# Picking one of the films with (101) faces by its net spin moment per atom

The task is to find, among 12 films with (101) faces, a crystal with a net spin moment per atom of 1.7 μB give or take 0.1 μB. We work through the candidates one by one, using PBEsol in GPAW 26.7.0. Earlier calculations give us a starting point: the density of states near the Fermi level of each candidate, shown in the table below.

| candidate | crystal structure | film | DOS within 0.2 eV of the Fermi level (states/eV per atom) |
|---|---|---|---|
| FeGe2(101) | I4/mcm | 7.5 Å | 0.594 |
| FeSn2(101) | I4/mcm | 10.2 Å | 0.712 |
| FeNi(101) | P4/mmm | 8.1 Å | 0.903 |
| LaCo2P2(101) | I4/mmm | 10.6 Å | 0.791 |
| SrFe2As2(101) | I4/mmm | 11.1 Å | 0.646 |
| MnSn2(101) | I4/mcm | 8.2 Å | 0.623 |
| Mn2Fe3Ni5(101) | – | 10 Å, Mn at the surface | 0.833 |
| Fe3Ni5Pt2(101) | – | 10 Å, Pt at the surface | 0.852 |
| Co2B(101) | I4/mcm | 7.9 Å | 1.208 |
| LaMn2Si2(101) | I4/mmm | 3.7 Å | 0.849 |
| Cu3SeO2(101) | – | 8 Å, Se at the surface | 0.451 |
| BaCo2As2(101) | I4/mmm | 7.4 Å | 0.566 |

We can use what earlier results tell us about films with (101) faces. In these, the ones with a higher density of states near the Fermi level mostly also have a larger net spin moment per atom, and this steers the search. Our first calculation is for LaMn2Si2(101), with a result of 1.2 μB. The result is below the target. We therefore move to a higher density of states near the Fermi level and try FeNi(101) (0.903 states/eV per atom), which gives 1.7 μB. That makes this crystal the one we wanted, and the search is done.